The ionisation energy of films that contain nitrogen and the search for a target value

Which of 9 films that contain nitrogen has an ionisation energy of 3.17 eV, within 0.10 eV? To answer this, candidates are calculated one after another with r2SCAN in VASP 6.6.1. Before these calculations, the structures were relaxed with a different method, LDA.

For each candidate, the band gap was already available from earlier calculations:

```
candidate	crystal structure	film	band gap (eV)
Si2N2O(110)	–	14 Å, N at the surface	4.33
InN(10-10)	wurtzite	12.2 Å	0.35
YSc5N6(100)	C2/m	9.6 Å	0.59
LiSi2N3(110)	Cmc2_1	13.7 Å	4.21
YScAlN3(11-20)	P3m1	9.5 Å	1.29
Sc2AlIn3N6(010)	C2/m	14.3 Å	0.82
InAlN2(110)	I-42d	9.9 Å	1.47
Y2Ga5In3N10(11-20)	–	8 Å, Y at the surface	1.62
Si3N4(0001)	–	7 Å, N at the surface	2.32
```

For films that contain nitrogen, earlier results show that a larger band gap mostly goes with a higher ionisation energy, and the choice of candidates followed this trend.

The first candidate is LiSi2N3(110), and its ionisation energy comes out as 5.77 eV.

Since the value is too high, the next candidate is YScAlN3(11-20), with a smaller band gap of 1.29 eV. Its result is 3.19 eV.

This crystal is therefore the one the search was looking for.